LiTeH (Pmc2_1): the biaxial strain in the (100) plane that gives a chosen volume per atom

This section asks which biaxial strain in the (100) plane gives LiTeH (Pmc2_1) a volume per atom of 23.8 Å³, within 0.1 Å³, and answers it with MACE-MPA-0 calculations in MACE. Calculations can be done at 0, +0.75, +1.5 and +2.25 % and at no other setting.

Starting at 0 %, the result is 23.1 Å³. It is known that stretching a crystal usually gives it more volume. With the current value too low, the search continues at +0.75 %, which yields 23.3 Å³. By a linear estimate from the last two runs, the target lies at about +2.63 %. The next run is at +2.25 %, the nearest available setting, and gives 23.8 Å³. This agrees with 23.8 Å³ to within the tolerance, and the search is complete.